**A search over crystals of space group Cmmm for a given density**

Among 10 crystals of space group Cmmm, I looked for one with a density of 5.219 g/cm³ to within 0.300 g/cm³. The calculations were done with PBE in VASP, one candidate at a time. Below, each candidate is listed with its mean atomic mass, which was known beforehand.

<table>
<tr><th>candidate</th><th>mean atomic mass (u)</th></tr>
<tr><td>NiAg3</td><td>96</td></tr>
<tr><td>LaNbO4</td><td>49</td></tr>
<tr><td>GeSnTe4</td><td>117</td></tr>
<tr><td>Mn2Ni2N</td><td>48</td></tr>
<tr><td>LiFeH4</td><td>11</td></tr>
<tr><td>NaLaZr2O6</td><td>44</td></tr>
<tr><td>NbSi</td><td>60</td></tr>
<tr><td>HfTaNb2C4</td><td>74</td></tr>
<tr><td>LiFeF4</td><td>23</td></tr>
<tr><td>CaAg2Pt3</td><td>140</td></tr>
</table>

Earlier results for crystals of space group Cmmm show that those with a higher mean atomic mass mostly have a higher density, so I used that to guide the choice.

The first candidate was LiFeF4, with a density of 3.361 g/cm³. That is too low, so the next candidate has a higher mean atomic mass: Mn2Ni2N, with 48 u. It gave 7.480 g/cm³. A linear estimate from the last two results points to a mean atomic mass of about 34 u. I took NaLaZr2O6, the nearest of those left with 44 u, and got 5.275 g/cm³. Since that is close enough to 5.219 g/cm³, this crystal is the one the search was meant to find, and the search ends after three runs.